**Tuning the density of FeAs2 (Pnnm) by pressure**

At which pressure does the density of FeAs2 (Pnnm) reach 7.70 g/cm³, within 0.02 g/cm³? We answer this with PBEsol calculations in the unnamed plane-wave code. The choice of settings is limited to -2, -1, 0, 0.3, 0.7, 1.5, 3, 5, 7.5 and 10 GPa.

The search begins at 0 GPa, with a result of 7.76 g/cm³. So far the result is too high. We know that pressure raises the density. This points to -2 GPa as the next setting, which gives 7.66 g/cm³. The last two runs define a line that meets the target near -1.20 GPa. Running at -1 GPa, the nearest setting, gives 7.71 g/cm³. This meets the target of 7.70 g/cm³ within the tolerance, and the search stops.